The in-plane stress of MgZn5O6 (P3m1) should reach -2.9 GPa within 0.5 GPa. The biaxial strain in the (10-10) plane is varied to find the point. Method: PBEsol, program: VASP. The available settings are -3, -1.5, +1.5 and +3 %. No others can be run.

At +1.5 %, the first calculation gives 2.8 GPa.

More stretching needs more tensile stress. The value so far is too high. So -1.5 % is tried next. It gives -2.7 GPa. This is within the tolerance. The search ends here.